Finding the share of P replaced by As at which ZnSiP2 (I-42d) reaches a given mean nearest-neighbour distance

The question is this. At which share of P replaced by As does the mean nearest-neighbour distance of ZnSiP2 (I-42d) reach 2.3177 Å, within 0.0040 Å? Calculations with r2SCAN in the unnamed code will answer it. Runs are possible at 0, 25, 50, 75 and 100 %, and at no other setting.

The search starts at 75 %, which gives 2.3286 Å.

The result lies too high. A single run cannot tell us the direction. A second run at 25 % gives 2.2945 Å.

The last two runs define a straight line. It meets the target at roughly 59 %. The closest setting available is 50 %, with a result of 2.3178 Å.

The result is close enough to 2.3177 Å. The search is complete after three runs.